Which biaxial strain in the (0001) plane gives MoSe2 (P6_3/mmc) the band gap we want

At what biaxial strain in the (0001) plane does the band gap of MoSe2 (P6_3/mmc) come to 0.64 eV (within 0.01 eV)? To find out, we ran LDA (VWN) calculations in FLEUR. These calculations start from structures that had already been relaxed with PBE+D3(BJ). The available settings are -2.4, -1.2, 0, +1.2 and +2.4 %, and no others can be run.

Starting at 0 %, we get 0.69 eV. That is too high, and from one run we cannot tell which way to go, so the second run is at +2.4 %. It gives 0.64 eV. With that, the result is inside the tolerance and no further runs are needed.